Goal: a maximum atomic spin moment of 3.0 μB, within 0.1 μB, among 10 crystals that contain palladium. Candidates are calculated singly with PW91 in SIESTA. Table: volume per atom for each candidate, taken from earlier calculations.

| candidate | volume per atom (Å³) |
|---|---|
| MnPd3 (Cu3Au type) | 15.139 |
| NiPd (R-3m) | 13.280 |
| MnNiPdPt (Pmmm) | 13.983 |
| MnCoCu5Pd (Pmm2) | 12.482 |
| Fe2Co2NiPd3 (P2/m) | 13.051 |
| FePd (R-3m) | 13.902 |
| MnPd (R-3m) | 15.330 |
| FePd3 (Cu3Au type) | 14.731 |
| MnCoPdPt5 (Pmm2) | 14.865 |
| MnCoNi5Pd (Pmm2) | 11.744 |

For crystals that contain palladium, earlier results link volume per atom and maximum atomic spin moment: where the volume per atom is larger, the maximum atomic spin moment is mostly larger. This trend guides the choice. First comes MnCoPdPt5, whose maximum atomic spin moment is 3.8 μB. The value exceeds the target. A crystal with a smaller volume per atom is next, FePd with 13.902 Å³, and it gives 3.0 μB. FePd reaches the target, at 3.0 μB, after two runs in total.